### Screening crystals of space group Pm that contain nitrogen for a given band gap

Which of 11 crystals of space group Pm that contain nitrogen has a band gap of 2.93 eV, within 0.10 eV? The band gap is calculated for one candidate at a time, with AM05 in VASP 6.6.1. Structure relaxation was done earlier, with PBEsol.

For all candidates, the mean atomic mass is known in advance. The values are as follows.

| candidate | mean atomic mass (u) |
|---|---|
| Ge2SiN4 | 33 |
| YAl4Ga4InN10 | 37 |
| AlGa2BAs2N2 | 44 |
| YAlGa2N4 | 39 |
| Ga2In2As3N | 76 |
| HfGeSn4N8 | 60 |
| Ga2In2AsN3 | 61 |
| Sc4AlGaIn4N10 | 44 |
| Lu4AlGaIn4N10 | 70 |
| Si3Ge3N8 | 30 |
| Si5GeN8 | 23 |

For crystals of space group Pm that contain nitrogen, earlier results link a higher mean atomic mass with a smaller band gap in most cases. The choice of the next candidate followed this rule.

The first candidate is AlGa2BAs2N2. Its band gap is 0.00 eV. The result is too low. The next crystal, Si5GeN8, has a lower mean atomic mass of 23 u. It yields 3.98 eV. A straight line through the last two results puts the target at a mean atomic mass of about 29 u. Of the remaining candidates, Si3Ge3N8 comes nearest, with 30 u. It gives 3.22 eV. By a linear estimate, the target lies at a mean atomic mass of about 33 u. The nearest candidate left is Ge2SiN4 (33 u). It gives 2.94 eV. This is the crystal that was looked for. No further crystals were checked.